Candidates: 16 crystals of space group Im-3m. Wanted: a volume per atom of 12.1 Å³, tolerance 0.4 Å³. The volume per atom is computed candidate by candidate with PBE in VASP. The mean atomic mass is already known for every candidate:

```
candidate     mean atomic mass (u)
Tm3Ni6Si2                       83
Tb4Mn7Bi6                      134
Ga3Ir4Si                       126
Dy6Mg4Ni12Pd                    82
NiCu7                           63
Hf4Ni7Ge6                       92
NbIn7                          112
Er4Ga12Ni                       92
Fe5Mo3                          71
Dy4CoRh6Si6                     88
Fe7Pd                           62
Y3Ni6Si2                        61
Dy3Co6Si2                       82
Li4MgHg3                        82
Au7Mo                          184
AgMo7                           97
```

Guide for this search: among crystals of space group Im-3m, those with a higher mean atomic mass mostly have a larger volume per atom. This comes from earlier results.

The first candidate is AgMo7. Its volume per atom comes out as 15.9 Å³.

The result is above the target. Fe7Pd has a lower mean atomic mass (62 u) and is tried next. It gives 12.3 Å³.

The target was 12.1 Å³. This crystal meets it. No further candidates are needed.